The question is which of 12 films with (001) faces that contain silver has a surface energy of 2.3 J/m², within 0.1 J/m². We calculate the surface energy one candidate at a time with PBE in Quantum ESPRESSO. The mean nearest-neighbour distance for each candidate is already known from earlier calculations:

| candidate | crystal structure | film | mean nearest-neighbour distance (Å) |
|---|---|---|---|
| AgCl(001) | rock salt | 8.4 Å | 2.78 |
| AgAu4(001) | Immm | 14.7 Å | 2.87 |
| CdAg2(001) | Immm | 18.0 Å | 2.92 |
| Ti2Ag(001) | I4/mmm | 12.1 Å | 2.86 |
| BaAg2SnS4(001) | I222 | 12.5 Å | 2.54 |
| Zr2Ag(001) | I4/mmm | 6.1 Å | 2.98 |
| Al3Ag(001) | C2/m | 5.0 Å | 2.65 |
| Ag(001) | fcc | 10.4 Å | 2.91 |
| CsAgCl2(001) | Cmcm | 11.6 Å | 2.81 |
| LiAg(001) | I4_1/amd | 7.5 Å | 2.78 |
| Ca2Ag7(001) | Cmcm | 21.4 Å | 2.91 |
| CuAgSn(001) | I4/mmm | 12.8 Å | 2.74 |

Among films with (001) faces that contain silver, those with a larger mean nearest-neighbour distance mostly have a higher surface energy as well, judging by earlier results. That shapes which candidate we try.

Starting with Ag(001), we get a surface energy of 0.8 J/m². That is too low, so we move to a crystal with a larger mean nearest-neighbour distance: Zr2Ag(001), at 2.98 Å. It gives 2.3 J/m². This is the crystal we were looking for, so the search stops after two runs.